Question: at which strain along [100] under uniaxial stress does Sr2TiSnO6 (I4/m) reach a mean nearest-neighbour distance of 2.1076 Å, to within 0.0005 Å? The answer comes from MACE-MPA-0 calculations run in MACE. Keep in mind that results exist only at -1.6, -0.8, 0, +0.8 and +1.6 %.

We start at 0 %, which gives 2.1150 Å.
The value so far is too high. Since stretching a crystal usually moves its atoms apart, the next setting to try is −1.6 %, which gives 2.1077 Å.
That result is within the tolerance, which ends the search.